At which biaxial strain in the (0001) plane does the minimum direct gap of BN (P6_3/mmc) reach 3.57 eV, within 0.02 eV? This is answered by calculations with LDA in CP2K 2026.2. Runs can be carried out at -4.5, -3, -1.5 and 0 %, and at no other setting.

The first run, at -3 %, gives 3.67 eV. This is too high. One run does not show which direction to take, so a second run is made at -1.5 %, giving 3.56 eV. This meets the target: at -1.5 %, the value is 3.56 eV. The search took two runs.